Which strain along [001] under uniaxial stress gives Cs2InBiBrCl5 (I4mm) a mean nearest-neighbour distance of 2.9695 Å? The tolerance is 0.0005 Å. Runs with PET-OMat-S in UPET 0.3.1 settle this. Each run must use one of the settings -2.25, -1.5, -0.75 and 0 %.

The search starts at 0 %. The value there is 2.9749 Å. It is known that stretching a crystal usually moves its atoms apart. The value reached so far is too high. The next run therefore uses −0.75 %. Its result is 2.9723 Å.

The last two runs define a straight line. It meets the target at about −1.56 %. At −1.5 %, the nearest setting, the value is 2.9693 Å. The tolerance is met. The search is complete after three runs.